# Finding the biaxial strain in the (001) plane that gives TiO2 (rutile) a chosen density

The biaxial strain in the (001) plane is varied until the density of TiO2 (rutile), calculated with Buckingham in LAMMPS, lies within 0.01 g/cm³ of 4.23 g/cm³. Calculations are available only at 0, +0.75, +1.5 and +2.25 %.

The first result, at 0 %, is 4.37 g/cm³. So far the result is too high, and stretching a crystal usually lowers its density. The search therefore continues with +0.75 %, giving 4.32 g/cm³. The last two runs, joined by a straight line, point to about +2.10 %. At +2.25 %, the nearest available setting, the value is 4.24 g/cm³. The search therefore ends, since the result is within the tolerance.